We look for the pressure at which Zn3CdO4 (Cm) has a density of 5.96 g/cm³, within 0.03 g/cm³, and run MACE-MPA-0 calculations in MACE to find it. A run is possible at 0, 4, 8 and 12 GPa, and at no setting in between or beyond.

The search begins at 0 GPa, which gives 5.75 g/cm³. So far the result is too low. Because pressure raises the density, the next run uses 4 GPa and obtains 5.94 g/cm³. That matches the target of 5.96 g/cm³ within the tolerance, and the search ends after two runs.